### Progress report: share of Cl replaced by Br and the electron affinity of MgCl2 (single layer)

My target is an electron affinity of 2.570 eV for MgCl2 (single layer), with a tolerance of 0.010 eV. I vary the share of Cl replaced by Br and calculate each setting with rSCAN in VASP. Runs are possible only at 0, 25, 75 and 100 %, so the answer has to come from these settings.

At 100 % I get 2.867 eV.
Since the first value, taken at one end of the available settings, was too high, the remaining candidates all lie on a single side. Next comes 75 %, and it gives 2.854 eV.
The direction was right, but the step was too short. The next run, further on at 25 %, gives 2.684 eV.
The change was in the right direction but too small. At 0 %, further along, the result is 2.576 eV.
With that, the target of 2.570 eV is met within the tolerance, after four runs in total.